Calculations with rigid-ion Morse, performed in LAMMPS, are used to determine the pressure at which SrAl2SnO6 (I-42m) attains a volume per atom of 10.33 Å³, to within 0.02 Å³. The set of settings at which calculations were possible is limited to 0, 2, 4 and 6 GPa.

A first run is made at 0 GPa, giving 10.44 Å³.
The search has so far produced a value that is too high. As pressure lowers the volume per atom, the next run is made at 4 GPa, which returns 10.21 Å³.
A linear estimate from the last two runs places the target near 1.9 GPa. The closest setting that can be used is 2 GPa, and there the value is 10.32 Å³.
With this result inside the tolerance, the search is complete after three runs.